For MgZnSe2 (R3m), we look for the thickness of a film with (11-20) faces at which the electron affinity equals 3.757 eV within a tolerance of 0.030 eV. The answer is found by running PBE calculations in VASP at several settings. Because runs are possible only at 4.1, 8.3, 12.4 and 16.6 Å, any setting outside this list lies beyond what the data set can address.

The search begins at 12.4 Å, where the result is 3.890 eV. This is too high, and a single run does not show which way to move, so a second run is made at 4.1 Å, which gives 3.391 eV. The target now lies between the results at 4.1 Å and 12.4 Å, so the next run is at 8.3 Å, between the two, and gives 3.749 eV. This meets the target of 3.757 eV within the tolerance, and the search stopped after three runs in total.